Searching crystals that contain tellurium for a target effective hole mass

The search covers 10 crystals that contain tellurium. The goal is an effective hole mass of 1.03 mₑ, within 0.04 mₑ. Each candidate is calculated in turn with LDA in SIESTA. The structures were relaxed with PBE+D3(BJ) before these calculations. The table below gives the band gap of each candidate, taken from earlier calculations.

```
candidate         band gap (eV)
Mo4Te5S3 (Pm)              0.52
MoTeSe (R3m)               0.54
ScSb3Te3Se3 (Cm)           0.34
Mo2TeSe3 (P-3m1)           0.38
Mo4TeSe4S3 (Cm)            0.55
WMoTe2S2 (P3m1)            0.35
ScBi2SbTe6 (R3m)           0.48
WMoTe2Se2 (Pm)             0.77
ScAlTeSe2 (R3m)            0.51
Bi4Te3S3 (Cm)              0.45
```

For crystals that contain tellurium, earlier results link band gap and effective hole mass. A larger band gap usually comes with a larger effective hole mass. The next candidate is chosen on this basis.

The first calculation, for Mo4Te5S3, gives 2.23 mₑ.

The result lies above the target. Next is ScSb3Te3Se3, with a smaller band gap of 0.34 eV. It gives 0.19 mₑ.

Joining the last two results with a straight line gives a target band gap of about 0.41 eV. Next is Mo2TeSe3, the closest left at 0.38 eV. It gives 1.00 mₑ.

Its value meets the target of 1.03 mₑ. This is the crystal that was looked for.